Task: among 8 crystals of space group R3m, find one with a minimum direct gap of 1.393 eV, within 0.200 eV. I compute one candidate at a time, using MS2 in GPAW.

Known volumes per atom of the candidates, from earlier calculations:

```
candidate  volume per atom (Å³)
BeCdSeS                    20.9
KNbS3                      23.7
Cd2TeSe                    31.3
RbClO3                     17.9
CsClO3                     20.1
B2PN                        8.7
CuAgCl2                    22.3
Ge4TeSe3                   23.2
```

I rely on a trend seen in earlier results for crystals of space group R3m: a larger volume per atom usually means a smaller minimum direct gap.

CsClO3 comes first. It gives 5.782 eV. That is above the target. Next is Cd2TeSe, with a larger volume per atom of 31.3 Å³. Result: 0.549 eV. That is below the target. Next is KNbS3, with a smaller volume per atom of 23.7 Å³. Result: 1.615 eV. The search did not find the crystal. I expect its volume per atom to be between 23.7 Å³ and 31.3 Å³, given the results so far and the rule that guided the search. No untried candidate lies in that window. The nearest was KNbS3, at 1.615 eV.